Among 11 point defects in crystals that contain nitrogen, we search for one whose substitution energy equals −1.134 eV to within 0.100 eV. Each candidate is calculated in turn with MACE-MPA-0 in MACE. The change in volume per atom of every candidate is already known from earlier calculations and is collected below.

| candidate | crystal structure | defect | change in volume (%) |
|---|---|---|---|
| Si5GeN8 | I-4 | Al-doped, cell of 56 atoms | 0.5 |
| Sc3InN4 | P4/mmm | Si-doped, cell of 32 atoms | −2.5 |
| Hf2SN2 | P6_3/mmc | Si-doped, cell of 30 atoms | 2.5 |
| ZrN | NiAs type | O-doped, cell of 36 atoms | 0.0 |
| WN | WC type | Cr-doped, cell of 36 atoms | −0.7 |
| NbN | NiAs type | Hf-doped, cell of 36 atoms | 0.3 |
| Ga5InN6 | R3 | Si-doped, cell of 24 atoms | −1.9 |
| ScAl3N4 | Cm | Mg-doped, cell of 32 atoms | −0.8 |
| AlB2N3 | I-4m2 | Si-doped, cell of 30 atoms | −0.8 |
| Zr2CN | R-3m | P-doped, cell of 28 atoms | 3.0 |
| SiGe5N8 | I-4 | Sb-doped, cell of 28 atoms | 3.1 |

Earlier results give a useful pointer here: among point defects in crystals that contain nitrogen, those with a larger change in volume per atom tend, in most cases, to have a higher substitution energy as well.

A first calculation on Si-doped Sc3InN4 yields −1.256 eV.

Since the value is too low, we move to a crystal with a larger change in volume per atom, namely Si-doped Ga5InN6 at −1.9 %. Its result is −1.126 eV.

The search thus ends with this crystal, which matches the target of −1.134 eV within the tolerance. In total it took two runs.